# Volume per atom of Y3Sc3InN7 (R3m) as a function of biaxial strain in the (0001) plane

Goal: find the biaxial strain in the (0001) plane at which the volume per atom of Y3Sc3InN7 (R3m) reaches 13.078 Å³, within 0.030 Å³. Calculations with PET-OMat-S in UPET. We can compute at -1.5, -0.75, 0, +0.75 and +1.5 %, and at no setting in between.

The first calculation, at +0.75 %, returns 13.237 Å³. Current result: too high. Because stretching a crystal usually gives it more volume, -0.75 % is the setting to try next. The run gives 12.940 Å³. A straight line through the last two runs reaches the target near -0.05 %. Nearest available setting 0 % gives 13.089 Å³. That meets the target of 13.078 Å³ within tolerance. Search closed after three runs.

Below is each run from this entry, listed in the order it was made.

\begin{tabular}{lr}
\hline
strain (\%) & volume per atom (Å³) \\
\hline
0.75 & 13.237 \\
-0.75 & 12.940 \\
0 & 13.089 \\
\hline
\end{tabular}